# Which biaxial strain in the (001) plane gives SiC7 (P-43m) the wanted minimum direct gap

The aim is to find the biaxial strain in the (001) plane at which the minimum direct gap of SiC7 (P-43m) comes to 2.61 eV, within 0.04 eV, using PBE calculations in ABINIT 10.8.3. The accessible settings are limited to 0, +0.8, +1.6 and +2.4 %, and no intermediate values can be run.

The search starts at 0 %, which gives 2.93 eV. With the first run at the end of the available range and its result too high, all remaining candidates lie on one side. +0.8 % is tried next and gives 2.73 eV.

The last two runs, joined by a straight line, put the target near +1.28 %. +1.6 % is the closest available setting and gives 2.55 eV. Between the neighbouring settings +0.8 % and +1.6 % lies the target of 2.61 eV, but neither result is within the tolerance. The nearest result belongs to +1.6 %, at 2.55 eV. Interpolating linearly between the two gives about +1.33 % as the point where the target would be reached.